The question is which of 12 crystals that contain tin has a maximum zone-centre phonon frequency without LO shift of 212.04 cm⁻¹, within 20.00 cm⁻¹. The maximum zone-centre phonon frequency without LO shift is calculated with MACE-MPA-0+D3(BJ) in MACE, one candidate at a time. The bulk modulus of every candidate is available from previous calculations, listed below.

| candidate | structure | bulk modulus (GPa) |
|---|---|---|
| ZnSn5O6 | Cm | 46.0 |
| Mg2SnTe3 | Immm | 46.0 |
| ZrSn3S8 | P2/m | 45.5 |
| Sr2SnPbO6 | Fm-3m | 135.1 |
| PtSnS4 | P-3m1 | 48.0 |
| PtSnSe2S2 | P2/m | 54.1 |
| ZnSnO3 | R3m | 162.7 |
| Si2SnCO8 | C2 | 47.0 |
| Ba2SnPbO6 | Fm-3m | 129.2 |
| SnO2 | rutile | 183.3 |
| ZnSnSe2 | R3m | 29.3 |
| MgSc2SnO6 | P-6m2 | 150.4 |

A rule of thumb from earlier work on crystals that contain tin: where the bulk modulus is higher, the maximum zone-centre phonon frequency without LO shift is mostly higher. This guides the choice here.

The first candidate is SnO2, and its maximum zone-centre phonon frequency without LO shift comes out at 726.57 cm⁻¹. Too high. A lower bulk modulus should help, so PtSnSe2S2 is next, with a bulk modulus of 54.1 GPa, and it gives 299.50 cm⁻¹. To bring the value down, the next candidate needs a lower bulk modulus. That is ZnSnSe2, with 29.3 GPa, which gives 219.69 cm⁻¹. The answer is ZnSnSe2, with 219.69 cm⁻¹, found after three runs.